Calculations with PBE+D3(BJ) in VASP determine the pressure that brings the band gap of AlB3N4 (Imm2) to 2.327 eV within 0.009 eV. Only the settings 0, 0.5, 1, 1.5 and 2 GPa are available for runs.

At 0 GPa the value is 2.378 eV. 1 GPa is tried next, as the first run, made at the outermost setting, came out too high and left settings on one side only. Result: 2.280 eV. The last two runs, joined by a straight line, put the target near 0.52 GPa. At 0.5 GPa, the closest setting available: 2.327 eV. Done: 0.5 GPa, 2.327 eV, after three runs.